The task is to find which of 9 crystals of space group I4/mmm has a shear modulus of 125.38 GPa, within 6.00 GPa. The shear modulus is computed with MACE-MPA-0 in MACE, one candidate at a time. The table below lists the mean nearest-neighbour distance of each candidate, taken from earlier calculations.

```
candidate  mean nearest-neighbour distance (Å)
Zr2WC3                                    2.24
Co3Pd2                                    2.56
Zr2HfCN2                                  2.27
Bi2SeO2                                   2.53
Y2InTl5                                   3.36
Zr3HfN4                                   2.28
ThCr2Ge2                                  2.62
CsLaBi                                    3.62
MgAu2                                     2.86
```

Earlier results for crystals of space group I4/mmm show that those with a larger mean nearest-neighbour distance mostly have a lower shear modulus. We use this to guide the choice of the next candidate.

Run 1: ThCr2Ge2, giving 27.67 GPa.

Too low. We move to a crystal with a smaller mean nearest-neighbour distance, namely Zr2HfCN2 (2.27 Å), which gives 167.20 GPa.

A straight line through the last two results suggests a mean nearest-neighbour distance near 2.37 Å. Zr3HfN4, at 2.28 Å, is the nearest remaining candidate and yields 126.43 GPa.

That result is within the tolerance, so this crystal is the one sought.